Among 12 films that contain arsenic, one is sought whose electron affinity equals 4.053 eV within 0.040 eV. The candidates are calculated one after the other with r2SCAN in VASP 6.6.1.

The band gap of each candidate is known from earlier calculations and is listed below.

\begin{tabular}{lrrr}
\hline
candidate & crystal structure & film & band gap (eV) \\
\hline
CdGeAs2(110) & I-42d & 8.6 Å & 0.807 \\
AlInAs2(11-20) & R3m & 4.2 Å & 2.099 \\
Al4GaSb2As3(11-20) & R3m & 8.3 Å & 1.196 \\
CaBe2As2(11-20) & P-3m1 & 3.9 Å & 2.330 \\
Al2GaAsP2(11-20) & P3m1 & 7.8 Å & 1.593 \\
Al3Ga3Sb2As4(010) & Cm & 12.5 Å & 0.857 \\
Ga4BSb2As3(11-20) & R3m & 4.0 Å & 1.542 \\
Ga2BSbAs2(11-20) & P3m1 & 5.8 Å & 0.251 \\
InAs(001) & Pa-3 & 3.7 Å & 1.976 \\
Al3BiSbAs(11-20) & P3m1 & 8.6 Å & 0.996 \\
B5SbAs4(11-20) & R3m & 6.9 Å & 0.633 \\
In2AsP(11-20) & R3m & 8.4 Å & 1.384 \\
\hline
\end{tabular}

The choice is guided by earlier results for films that contain arsenic: where the band gap is larger, the electron affinity mostly takes a smaller value.

For Ga2BSbAs2(11-20), the first candidate, the calculation gives 4.907 eV.

To lower the result, the search moves to a larger band gap: Al3BiSbAs(11-20), with 0.996 eV, gives 3.987 eV.

The last two results suggest, by a linear estimate, a band gap of about 0.943 eV. Al3Ga3Sb2As4(010) is closest among those left, at 0.857 eV. It yields 4.052 eV.

The search is thus complete: this crystal meets the requirement within the tolerance.